Pressure as a handle on the band gap of YAlO3 (cubic perovskite)

In this exercise, the pressure is varied until the band gap of YAlO3 (cubic perovskite) lies within 0.004 eV of 2.888 eV. The band gap is calculated with PBEsol in Quantum ESPRESSO 7.5. Keep in mind that calculations are possible at 0, 5, 10, 15 and 20 GPa only.

A first calculation at 0 GPa yields 2.835 eV.

Since the starting setting was an extreme one and its result came out too low, the search can only move in one direction. Trying 10 GPa gives 2.881 eV.

Right direction, but not far enough yet. A run at 15 GPa gives 2.900 eV.

Since 2.888 eV lies between the results for the adjacent settings 10 GPa and 15 GPa, and neither is within the tolerance, no available setting fits. The best we can report is 10 GPa, giving 2.881 eV. Linear interpolation between the two suggests about 11.8 GPa.